# Strain along [100] under uniaxial stress as a control on the uniaxial stress of MnCu2SnS4 (I-42m)

We search for the strain along [100] under uniaxial stress that brings the uniaxial stress of MnCu2SnS4 (I-42m) to 0.23 GPa within 0.05 GPa, using MACE-MPA-0 in MACE 0.3.16. Runs are available at -1.5, -0.75, +0.75 and +1.5 % and at no other setting.

Our first run uses -0.75 % and returns -0.24 GPa. The value so far is too low. Since more stretching needs more tensile stress, the search moves to +1.5 %, which gives 0.49 GPa. From the last two runs, a linear estimate puts the target at about +0.70 %. The run at +0.75 %, the nearest available setting, returns 0.24 GPa. That meets the target of 0.23 GPa within the tolerance, and the search stops after three runs.